Search among crystals that contain scandium for a given band gap

Task: among 11 crystals that contain scandium, find one with a band gap of 3.69 eV (tolerance 0.10 eV). Method: rSCAN, in GPAW, one candidate per run. Known in advance, the mean atomic mass of every candidate:

```
candidate              mean atomic mass (u)
ScRu (CsCl type)                       73.0
Ba2ScTaO6 (Fm-3m)                      59.7
LiScF4 (R-3m)                          21.3
ScAuSn (half-Heusler)                 120.2
ScBi (rock salt)                      127.0
ScNiBi (half-Heusler)                 104.2
ScNi2RuO6 (R3)                         35.9
BaCaScTaO6 (F-43m)                     49.9
ScN (P6_3/mmc)                         29.5
ScInN2 (P4/mmm)                        46.9
ScGa3N4 (Pm-3m)                        38.8
```

The choice is guided by earlier results for crystals that contain scandium, in which those with a higher mean atomic mass mostly have a smaller band gap.

First candidate: Ba2ScTaO6, with a band gap of 3.58 eV.

Too low. Next candidate, lower in mean atomic mass: BaCaScTaO6 (49.9 u), with 3.64 eV.

This crystal is the one sought, and the search ends.